Which biaxial strain in the (0001) plane brings the mean nearest-neighbour distance of Sn3Se5S (P3m1) to 2.691 Å, within 0.002 Å? Calculations with PBE+D3(BJ), done in VASP 6.6.1, settle this. The choice of setting is limited to -2, -1, 0, +1 and +2 %.

The first run, at 0 %, gives 2.702 Å. Result so far: too high. From physics, stretching a crystal usually moves its atoms apart. The search therefore continues with −2 %, which gives 2.681 Å. A straight line through the last two runs reaches the target at about −1.0 %. The nearest available setting is −1 %. It gives 2.691 Å. This lies within the tolerance. The search is complete after three runs.